# Finding the pressure at which CoCuAu (P3m1) reaches a given mean nearest-neighbour distance

We want to find the pressure that brings the mean nearest-neighbour distance of CoCuAu (P3m1) to 2.561 Å, with a tolerance of 0.002 Å, using PBE calculations in VASP. In this exercise the calculations can be carried out only at the settings 0, 2.5, 5, 7.5 and 10 GPa, so the answer must be chosen from among these values.

We begin at 5 GPa and obtain 2.565 Å. At this stage the value is too high. It is known that pressure usually brings the atoms closer together, and so the setting 10 GPa should bring the value closer to the target. The run gives 2.542 Å. The target therefore lies between the results at 5 GPa and 10 GPa, so the next run is at 7.5 GPa, which lies between them. It gives 2.553 Å. No available setting meets the tolerance. The target of 2.561 Å lies between the results for the neighbouring settings 5 GPa and 7.5 GPa, but both miss it by too much. Of the two, 5 GPa comes closest, giving 2.565 Å, and a straight-line interpolation between them places the target at about 5.8 GPa.